## Search over biaxial strain in the (100) plane for a chosen strain normal to the plane of GaCuSeS (Cc)

Using PBE in VASP, I search for the biaxial strain in the (100) plane that gives GaCuSeS (Cc) a strain normal to the plane of -1.5 %, with a tolerance of 0.2 %. The workflow only runs at a fixed set of settings, so I can choose among -2.4, -1.2, +1.2 and +2.4 % and no other values.

My first run is at -1.2 % and gives 0.8 %. The value so far is too high. Since a crystal that is stretched in a plane usually gets thinner across it, I moved to +1.2 %, which gave -0.7 %. A linear estimate from the last two runs puts the target near +2.5 %, so I run at +2.4 %, the closest setting available. It gives -1.4 %. The run at +2.4 % meets the target of -1.5 % with -1.4 %, after three runs in total.